### Finding the strain along [010] under uniaxial stress at which Al4AsP3 (Cm) reaches a target mean nearest-neighbour distance

At what strain along [010] under uniaxial stress is the mean nearest-neighbour distance of Al4AsP3 (Cm) 2.3891 Å, to within 0.0008 Å? We find out with PBE calculations in VASP. Runs are possible only at -3.6, -2.4, -1.2 and 0 %.

Starting at 0 %, the calculation returns 2.3924 Å. The current result is too high. It is known that stretching a crystal usually moves its atoms apart. This points to -1.2 %, which gives 2.3892 Å. This lies within the tolerance, so the search ends after two runs.